### Which biaxial strain in its plane yields the wanted film height in PtSnSe4 (single layer)

Which biaxial strain in its plane gives PtSnSe4 (single layer) a film height of 2.94 Å? A deviation of up to 0.01 Å is accepted. The film height is calculated with PBEsol in the unnamed plane-wave code. The available settings are -2, -1, 0, +1 and +2 %. No others can be computed.

A first calculation at 0 % gives 3.00 Å. The value is too high. One run cannot tell the direction. We try -1 % next and get 3.03 Å. A straight line through the last two results points to +2.0 %. The nearest setting we can use is +2 %. It gives 2.93 Å. Close enough to the target of 2.94 Å. The search ends after three runs.